For MoSe2 (single layer), the biaxial strain in its plane is sought at which the maximum zone-centre phonon frequency without LO shift comes to 344.0 cm⁻¹, with a tolerance of 0.9 cm⁻¹. Each run uses PBE as implemented in VASP 6.6.1. The available runs are restricted to the settings -3, -1.5, 0, +1.5 and +3 %.

The initial run is made at −1.5 % and gives 347.3 cm⁻¹. The result lies above the target. To establish the direction, a second calculation is carried out at +1.5 %, which yields 338.8 cm⁻¹. The last two results, joined by a straight line, reach the target at roughly −0.3 %. At 0 %, the nearest available setting, the result is 343.4 cm⁻¹. The result agrees with the target of 344.0 cm⁻¹ within the tolerance, so no further run is needed.